Our question concerns NbWMo2S8 (P-6m2): which pressure yields a density of 5.71 g/cm³ within 0.01 g/cm³? We proceed by running PBE+D3(BJ) calculations in the unnamed plane-wave code. Since calculations could be done at 0, 0.5, 1 and 1.5 GPa only, the question must be answered among these values.

The search opens with a run at 0 GPa, which gives 5.69 g/cm³.

The value so far is too low. Since pressure raises the density, the next setting to try is 1 GPa, which gives 5.79 g/cm³.

The results at 0 GPa and 1 GPa bracket the target. A run at 0.5 GPa, between them, yields 5.74 g/cm³.

Here the search finds no suitable setting. 5.71 g/cm³ falls between the results of 0 GPa and 0.5 GPa, two neighbouring settings, and both lie outside the tolerance. The closest result is that of 0 GPa, namely 5.69 g/cm³, and a linear interpolation suggests 0.20 GPa.